Identification of a crystal of prescribed bulk modulus among crystals of space group Pmm2 that contain arsenic

For 10 crystals of space group Pmm2 that contain arsenic, the bulk modulus is computed one by one with PET-MAD-S 1.6 using UPET 0.3.1, until a value of 46.12 GPa within 1.00 GPa is found.

For each candidate, the mean nearest-neighbour distance from earlier calculations is given in the table below.

```
candidate	mean nearest-neighbour distance (Å)
AlGaInAsP2	2.41
Ca2Li2SbAs	2.73
AlGaIn2SbAs3	2.55
AlInAsP	2.49
Ga2In2AsN3	2.11
Al4As3P	2.42
GaInBiAs	2.62
Sr2Li2AsP	2.75
Al2SbAs	2.53
GaIn3Sb3As	2.71
```

For crystals of space group Pmm2 that contain arsenic, a lower bulk modulus has mostly been found together with a larger mean nearest-neighbour distance in earlier results, and candidates are chosen on this basis. Starting with AlInAsP, the result is 67.15 GPa. The value exceeds the target. Next, GaInBiAs is chosen for its larger mean nearest-neighbour distance (2.62 Å), and 46.64 GPa is obtained. The target, 46.12 GPa, is met by this crystal, which is therefore the one sought.